Question: which biaxial strain in its plane gives Ga2Te2ICl (single layer) a minimum direct gap of 1.73 eV, within 0.01 eV? It is answered by runs with PBEsol in GPAW 26.7.0. Runs can be done only at 0, +0.75, +1.5 and +3 %.

Run one is made at 0 % and gives 1.84 eV. At the outermost setting the value was already too high. The remaining settings therefore all lie on one side, and +0.75 % comes next, giving 1.79 eV. Next comes +1.5 %, the available setting nearest to +1.65 %, where a straight line through the last two runs reaches the target. It gives 1.73 eV. Here the result meets the target of 1.73 eV within the tolerance, and the search is finished.

The table below collects every run from the steps above, in the order they were carried out.

```
strain (%)  minimum direct gap (eV)
0                              1.84
0.75                           1.79
1.5                            1.73
```